We have 9 films with (11-20) faces and want one whose ionisation energy is 5.354 eV, give or take 0.040 eV. The ionisation energy is calculated with Quantum ESPRESSO at the PBEsol level, one crystal at a time. The table below lists the band gap of each candidate, taken from earlier calculations.

| candidate | crystal structure | film | band gap (eV) |
|---|---|---|---|
| MgCdTe2(11-20) | P3m1 | 4.6 Å | 2.6 |
| Ga5As4P(11-20) | R3m | 4.0 Å | 1.6 |
| GaAs(11-20) | wurtzite | 6.0 Å | 0.8 |
| MgZnHgTe3(11-20) | P3m1 | 6.7 Å | 1.5 |
| InCuSe2(11-20) | R3m | 8.2 Å | 0.3 |
| Zn4CdS5(11-20) | R3m | 7.7 Å | 2.3 |
| Al2GaAs2P(11-20) | P3m1 | 5.9 Å | 0.3 |
| ZnSiN2(11-20) | P3m1 | 4.6 Å | 1.2 |
| GeSe(11-20) | R3m | 11.7 Å | 0.6 |

Earlier results for films with (11-20) faces show that those with a larger band gap mostly have a higher ionisation energy. We use this to guide our choice.

First, Zn4CdS5(11-20): the calculation gives 6.152 eV.

The result is above the target, so the next candidate should have a smaller band gap. We choose GaAs(11-20), with 0.8 eV, and get 5.336 eV.

That falls within the tolerance, so the search among the crystals is complete.